A mean nearest-neighbour distance of 2.83 Å, to within 0.03 Å, is wanted from among 11 crystals that contain indium. The mean nearest-neighbour distance is worked out in VASP with r2SCAN, one crystal at a time.

Each candidate's mean atomic mass is known beforehand. The values are as follows.

```
candidate      structure  mean atomic mass (u)
InSn           NiAs type                   117
Al3In3As5P            Cm                    69
ScAlInN3            Imm2                    38
In2CuAgSe4           I-4                    90
AlIn3AsP3           P3m1                    67
ScAl2InN4           P3m1                    34
In2SbAs           P4/nmm                   107
AlGaIn2Sb2As2      P-4m2                    90
Y3Al2In3N8            Cm                    49
InPd2               Pnma                   109
Ga2In2AsP3            Pm                    67
```

In earlier results for crystals that contain indium, the mean nearest-neighbour distance was mostly larger where the mean atomic mass was higher. This rule, limited to crystals that contain indium, informs the selection. The first candidate is ScAlInN3, with a mean nearest-neighbour distance of 2.13 Å. Too low. The next candidate should have a higher mean atomic mass, so In2SbAs (107 u) is tried. It gives 2.83 Å. Having found the crystal that meets the target, the search stops after two runs.